We want to find the isotropic strain at which the width of the top valence band of CdS (wurtzite) reaches 1.97 eV, within 0.01 eV. We answer this with calculations using LDA in the unnamed plane-wave code. The runs are limited to -3, -2.4, -1.8, -1.2, -0.6 and 0 %.

We start at -1.8 %. The result is 2.05 eV. This is above the target. We cannot yet tell which way to move. A second run at -1.2 % gives 1.99 eV.

The last step went the right way, but not far enough. So we go further, to -0.6 %. This gives 1.93 eV. -1.2 % and -0.6 % are neighbouring settings. Their results enclose the target of 1.97 eV. Still, both miss the tolerance. The nearer result is for -1.2 %, at 1.99 eV. A straight line between them meets the target at about -1.00 %.